We ask at which strain along [0001] under uniaxial stress the uniaxial stress of Ti9Nb (P-6m2) reaches -2.6 GPa, within 0.5 GPa, and answer with PBEsol calculations in VASP. Runs are available at -3, -1.5, +1.5 and +3 % and at no other setting.

At +3 %, the first calculation yields 4.6 GPa. With the value too high, the study turns to the side that the physics favours, because more stretching needs more tensile stress. It runs -1.5 % and obtains -2.3 GPa. This falls inside the tolerance, and no further run is needed.